**Finding a given maximum atomic spin moment among single layers**

Calculations with LDA in Quantum ESPRESSO are used, one candidate at a time, to find which of 8 single layers reaches a maximum atomic spin moment of 2.197 μB, allowing 0.100 μB. Before these calculations, each structure was relaxed with PBE. Values of the density of states near the Fermi level from earlier calculations are available for all candidates and are shown below.

```
candidate  DOS within 0.2 eV of the Fermi level (states/eV per atom)
FeCl2                                                          0.915
VWTe2S2                                                        0.628
Re3Se5S                                                        0.889
CrPTe4                                                         0.355
TiCl3                                                          0.782
FeBr2                                                          1.125
CrSe2                                                          0.884
FeI2                                                           1.388
```

The choice is guided by earlier results for single layers, in which the density of states near the Fermi level and the maximum atomic spin moment mostly rise together.

The crystal TiCl3 comes first, and its maximum atomic spin moment turns out to be 0.754 μB. That is too low, so a crystal with a higher density of states near the Fermi level is chosen next: FeBr2, whose density of states near the Fermi level is 1.125 states/eV per atom. It gives 3.457 μB. By a linear estimate from the last two results, the target corresponds to a density of states near the Fermi level near 0.965 states/eV per atom. The closest remaining candidate is FeCl2 (0.915 states/eV per atom), which yields 3.458 μB. The rule of thumb fails for FeCl2, whose result lies further from the target than before. Evidently the density of states near the Fermi level is not the only factor, and the search proceeds. As the result is too high, the search moves to a lower density of states near the Fermi level and takes CrSe2 (0.884 states/eV per atom), which comes out at 2.267 μB. The value is close enough to the target of 2.197 μB, so the search ends with this crystal.